# Status of the search among crystals with the Heusler structure for a wanted density of states near the Fermi level

The question is which of 9 crystals with the Heusler structure has a density of states near the Fermi level of 0.7 states/eV per atom, within 0.1 states/eV per atom. I answer it by calculating the candidates one after another with PBEsol in GPAW 26.7.0.

I start from earlier calculations, which give the mean nearest-neighbour distance for every candidate:

\begin{tabular}{lr}
\hline
candidate & mean nearest-neighbour distance (Å) \\
\hline
Li2InAg & 2.77 \\
MnRh2Si & 2.57 \\
Ni2AuSb & 2.66 \\
LiIn2Pt & 2.82 \\
Au2PdSn & 2.84 \\
Fe2ReSi & 2.48 \\
Li2AgGe & 2.68 \\
TiAlMo2 & 2.70 \\
CrBe2Co & 2.30 \\
\hline
\end{tabular}

Earlier results for crystals with the Heusler structure indicate that the density of states near the Fermi level tends to be lower when the mean nearest-neighbour distance is larger, so I chose candidates with this in mind. The first candidate is LiIn2Pt, with a density of states near the Fermi level of 0.2 states/eV per atom. The value is too low. So the next pick is MnRh2Si, whose mean nearest-neighbour distance is smaller, at 2.57 Å. It gives 0.5 states/eV per atom. The value is below the target. I therefore chose Fe2ReSi, with its smaller mean nearest-neighbour distance of 2.48 Å, and got 0.8 states/eV per atom. This crystal meets the target of 0.7 states/eV per atom, and I stopped the search here.